One at a time, 11 films that contain magnesium are calculated with PBEsol in CP2K until one has an electron affinity of 3.67 eV, within 0.10 eV. Relaxation of the structures was done first, with r2SCAN. From earlier calculations, the candidates have the following values of band gap.

```
candidate         crystal structure    film  band gap (eV)
MgTaNbO6(100)               P-42_1m   7.1 Å           2.79
Li2MgZrO4(100)                I-4m2  10.5 Å           3.06
Sr2MgWO6(100)                  I4/m   5.5 Å           2.79
MgHf2O5(001)                   Cmcm   5.2 Å           3.28
BaMgC2O6(11-20)                R-3m  10.1 Å           3.79
MgCdTe2(11-20)                  R3m   9.2 Å           1.90
MgZn4S5(11-20)                  R3m   3.9 Å           3.05
Mg3SnPb2Se6(010)               C2/m  12.4 Å           0.74
MgZnO2(11-20)                  P3m1   4.9 Å           2.15
MgBi2O6(100)               P4_2/mnm   9.7 Å           0.46
MgZn2O3(010)                   Imm2  14.5 Å           1.49
```

Earlier results suggest a rule for films that contain magnesium. Those with a larger band gap mostly show a smaller electron affinity, and the next candidate is picked accordingly. First candidate: Li2MgZrO4(100). It gives 2.32 eV. The result falls short. Choosing a smaller band gap leads to MgCdTe2(11-20) (1.90 eV), which gives 3.67 eV. MgCdTe2(11-20) meets the target with 3.67 eV, after two runs.